The band gap of BaTiFe2O6 (R3) depends on the strain along [0001] under uniaxial stress. We look for the setting that gives 3.00 eV, within 0.01 eV. Each run uses HSEsol in VASP 6.6.1. r2SCAN provides the relaxed structures. The calculations here start from them. The runs exist for -1, 0, +1 and +2 %, and for no other settings.

We begin with 0 %. This gives 3.06 eV. The result lies too high. A single run cannot show the trend. We test -1 % and get 3.13 eV. A straight line through the last two runs reaches the target at about +0.9 %. The nearest available setting is +1 %. It gives 3.00 eV. That is close enough to 3.00 eV, and we stop here after three runs.